At which share of Pb replaced by Ge does the volume per atom of SnPb3Se4 (Pm-3m) come to 22.909 Å³, within a tolerance of 0.300 Å³? To answer this, a series of PBEsol calculations was run in the unnamed code. Calculations are available only at 0, 33.3, 66.7 and 100 %, so the answer can be given only in terms of these settings.

The search begins at 66.7 %, where the calculation yields 24.739 Å³.

This is too high, and a single run does not show in which direction the setting should move, so a second run is made at 0 %, giving 27.929 Å³.

The direction of the last step was wrong, and the search accordingly moves to 100 %, on the other side, where the result is 22.858 Å³.

Since this agrees with the target of 22.909 Å³ within the tolerance, no further runs are needed.

Between the runs already made, the value of exactly 22.909 Å³ would be reached at roughly 99.1 %, according to an interpolation.